This search looks for the biaxial strain in the (11-20) plane at which the strain normal to the plane of GaAs (wurtzite) comes to 1.23 %, to within 0.20 %. Bond-order calculations, run in LAMMPS. Only -3, -1.5, +1.5 and +3 % are open for calculation.

Starting at +1.5 %: −1.01 %.

As a crystal that is stretched in a plane usually gets thinner across it, a value that is too low calls for a step toward −1.5 %. That run gives 1.10 %. This is within tolerance of the target, so the search ends.